### A search over crystals that contain titanium for a given density of states near the Fermi level

We want to find, among 11 crystals that contain titanium, one with a density of states near the Fermi level of 0.397 states/eV per atom, give or take 0.020 states/eV per atom. I calculate the density of states near the Fermi level with PBE in Quantum ESPRESSO for one candidate after the other.

For reference, these are the mean nearest-neighbour distances of the candidates, known from earlier calculations:

| candidate | mean nearest-neighbour distance (Å) |
|---|---|
| Ti2NbN3 (I4/mmm) | 2.113 |
| NaTi2O3 (P-3m1) | 2.150 |
| TiNi3Ir3W (Pmm2) | 2.623 |
| Ti2O (CdI2 type) | 2.145 |
| LaTiSO2 (P4/mmm) | 2.246 |
| Zr2TiNbSi4 (Pmm2) | 2.642 |
| TiMoN2 (P-3m1) | 2.146 |
| TiAl (P-3m1) | 2.795 |
| TiW (Imma) | 2.701 |
| Hf4TiCN4 (R3m) | 2.238 |
| HfTi3Si2Ge2 (Pm) | 2.562 |

Earlier results for crystals that contain titanium show that those with a larger mean nearest-neighbour distance mostly have a higher density of states near the Fermi level, so I used that to guide the choice. First came Hf4TiCN4. Its density of states near the Fermi level came out at 0.308 states/eV per atom. That is too low, so the next candidate has a larger mean nearest-neighbour distance: LaTiSO2, with 2.246 Å. It gave 0.388 states/eV per atom. That matches the target of 0.397 states/eV per atom within the tolerance, so this is the crystal I was looking for. It took two runs to find it.